## Finding the share of Sn replaced by Si that gives SnO2 (rutile) a chosen mean nearest-neighbour distance

Here we want to know what share of Sn replaced by Si brings the mean nearest-neighbour distance of SnO2 (rutile) to 1.8123 Å, within a tolerance of 0.0030 Å. Each step is a calculation with PET-OMAD-S using UPET 0.3.1. In this tutorial, the only settings we can run are 0, 25, 50, 75 and 100 %.

Our first try is at 0 %, and it gives 2.0667 Å. With the first run at the end of the range and its value too high, the settings on one side are all that is left. The run with 50 % gives 1.8106 Å. That is within the tolerance of the target, so the search is finished.